Matching a wanted ionisation energy among films that contain arsenic

Which of 12 films that contain arsenic has an ionisation energy of 5.314 eV, within 0.040 eV? To answer this, the candidates are calculated one at a time with r2SCAN in VASP. All structures had first been relaxed with LDA. For each candidate, the band gap is already known from earlier calculations. The following table gives these values.

\begin{tabular}{lrrr}
\hline
candidate & crystal structure & film & band gap (eV) \\
\hline
Ga2In2As3P(11-20) & R3m & 6.1 Å & 0.51 \\
Al2AsP(11-20) & P3m1 & 9.8 Å & 2.04 \\
B3SbAsP(11-20) & P3m1 & 6.8 Å & 0.52 \\
In3SbAsP(100) & Imm2 & 8.6 Å & 1.02 \\
GaAs(10-10) & – & 10 Å, As at the surface & 1.35 \\
PdAs2(001) & Pa-3 & 6.0 Å & 0.23 \\
GaAl3As4(010) & Cm & 8.0 Å & 1.96 \\
AlGa4As3P2(11-20) & R3m & 5.9 Å & 0.48 \\
In5Sb3As2(110) & – & 11 Å, As at the surface & 0.77 \\
GaIn2AsP2(010) & Imm2 & 6.1 Å & 0.64 \\
CuAsS(100) & Pnma & 11.2 Å & 0.26 \\
AlGaSbAs(11-20) & P3m1 & 8.3 Å & 1.30 \\
\hline
\end{tabular}

The choice is guided by earlier results. For films that contain arsenic, those with a larger band gap mostly show a higher ionisation energy.

The first candidate is In5Sb3As2(110). Its ionisation energy comes out as 4.828 eV. This falls short of the target. The next crystal, GaAs(10-10), has a larger band gap of 1.35 eV. Its result is 5.123 eV. The value is too low. So the search moves to a larger band gap. The next candidate is GaAl3As4(010) (1.96 eV), which gives 5.718 eV. The search ended without a match. From the results so far and the search rule, the wanted crystal should have a band gap between 1.35 eV and 1.96 eV. None of the untried candidates lies in that range. The closest result was that of GaAs(10-10), with 5.123 eV.